The question addressed here is which of 8 crystals of space group C2/m reaches a density of 3.5 g/cm³, allowing a deviation of 0.1 g/cm³. Candidates were calculated singly with LDA in CP2K 2026.2.

The mean atomic mass is available for all candidates and is tabulated here.

```
candidate     mean atomic mass (u)
Si2Ge                           43
Sn2OF2                          58
ScIn3Cu4O8                      48
Bi2Sb4Te3Se6                   117
CsLaNi4As4                      81
BiAsTe3                        133
Ga4Te3Se3                       90
Bi4AsIO4                       110
```

For crystals of space group C2/m, earlier results indicate that the density is mostly higher where the mean atomic mass is higher. The choice of candidates follows this tendency. For BiAsTe3, the first candidate, the calculated density is 7.2 g/cm³. The value lies above the target. Sn2OF2, whose mean atomic mass is lower at 58 u, is therefore calculated next and gives 5.6 g/cm³. As the result exceeds the target, the search moves to a lower mean atomic mass. The next candidate, Si2Ge (43 u), yields 3.5 g/cm³. The result falls within the tolerance, so this crystal is the one that was looked for, and the search ends after three runs.